This experiment searches 14 crystals that contain selenium for a density of 9.03 g/cm³, allowing 0.10 g/cm³ either way. Each candidate is calculated separately with optB88-vdW, using CP2K.

The following table lists the candidates with their mean atomic mass, which is known beforehand.

```
candidate   structure  mean atomic mass (u)
ZnCu2SiSe4        I-4                  67.1
InSe              R3m                  96.9
Sc2TeSe          P3m1                  74.1
ZrSeS            P3m1                  67.4
PtSnSe4          C2/m                 104.9
Cd3PbSe4        Pm-3m                 107.5
SiSe2       CdI2 type                  62.0
ZnAg2SiSe4        I-4                  78.1
GeSeS            P2/m                  61.2
OsSe2          rutile                 116.1
Zn3CdSeS3          Cm                  60.5
MoSeS           P-3m1                  69.0
HfSeS           P-6m2                  96.5
CdSe         wurtzite                  95.7
```

In earlier results for crystals that contain selenium, those with a higher mean atomic mass mostly also had a higher density. This trend is used to decide which candidate to try next. Candidate 1 is Cd3PbSe4, giving 6.94 g/cm³. Because the last result falls short of the target, OsSe2 is taken next for its higher mean atomic mass of 116.1 u. Its result is 9.09 g/cm³. The result matches the target of 9.03 g/cm³ within the tolerance, and this crystal is the one sought. The search ends after two runs.